This search runs through 16 crystals that contain germanium, one calculation at a time, until one has a density of 2.898 g/cm³, within 0.400 g/cm³. All calculations use PET-OMAD-S in UPET 0.3.1. To guide the choice, the table below gives the mean atomic mass of each candidate, which is known in advance.

| candidate | mean atomic mass (u) |
|---|---|
| ZnInGe (half-Heusler) | 84 |
| Mg2Ge2N3Cl3 (R3) | 34 |
| GaGeSbTe4 (I-4m2) | 111 |
| Ge4Sn2Pb3C (Imm2) | 116 |
| NbWSi3Ge (Amm2) | 72 |
| Al6SiGe (P-6m2) | 33 |
| Si5Ge3 (C2/c) | 45 |
| PtGe (Pnma) | 134 |
| Si2GeO6 (C222) | 25 |
| Ge3Sn2Te3Se2 (Cm) | 100 |
| Ge4SnPb3 (I-42m) | 129 |
| Ba2Si3Ge (Imm2) | 72 |
| Hf2GeN4 (Pm) | 69 |
| Si2GeSnO8 (P3) | 31 |
| Ge7Sn3 (R3m) | 86 |
| PdIrGe (P4/nmm) | 124 |

For crystals that contain germanium, earlier results suggest a useful rule: where the mean atomic mass is higher, the density is mostly higher too. This helps decide which candidate to try. The first candidate is PtGe, whose density comes out at 13.773 g/cm³. This is too high, so the next candidate should have a lower mean atomic mass: Si2GeO6, with 25 u. It gives 2.828 g/cm³. The value now falls within the accepted range around the target, so this is the crystal the search was after.